Choosing the pressure for a wanted density of GeTe (R3m)

Question: at which pressure does the density of GeTe (R3m) reach 6.561 g/cm³, within 0.030 g/cm³? Calculations with PBEsol in GPAW 26.7.0 answer it. Settings are limited to 0, 1.5, 3 and 6 GPa.

The first run, at 0 GPa, gives 6.384 g/cm³. Pressure raises the density. With the current value too low, the next setting is 1.5 GPa, which yields 6.581 g/cm³. That is close enough to the target of 6.561 g/cm³, and the search stops after two runs.